The question for this part of the work was which of 11 crystals that contain lanthanum reaches a formation energy of -0.5093 eV/atom, within 0.1000 eV/atom. We answered it with PBE calculations in VASP, one candidate after another.

For each of the candidates, the volume per atom is available from previous calculations, as shown below.

```
candidate,structure,volume per atom (Å³)
La5Pb3,P6_3/mcm,35.51
La4Hf3O12,R-3,13.85
Ba2LaNbO6,C2/m,16.52
LaYFe2O6,P4/mmm,11.18
La2Ga4Pd3Ir,P4mm,19.86
LaCeNi5Cu5,Amm2,14.74
La2Pd3IrSn4,P4mm,22.99
La2ScAlO6,R-3,12.32
La4Fe3Si5,Amm2,20.91
LaIn2BO6,R32,13.16
La4AlFe3O12,Im-3m,11.48
```

Earlier results for crystals that contain lanthanum show that those with a larger volume per atom mostly also have a higher formation energy, and this was used to guide the choice of candidates.

Our starting point was La4AlFe3O12, for which the calculation gave -2.5852 eV/atom. That was lower than wanted, so the search continued with La2Pd3IrSn4, which has a larger volume per atom at 22.99 Å³. Its result was -0.7651 eV/atom. As that fell short of the target, La5Pb3 followed, a crystal with a larger volume per atom (35.51 Å³), and it gave -0.5682 eV/atom. The search therefore stopped with this crystal as the one being looked for.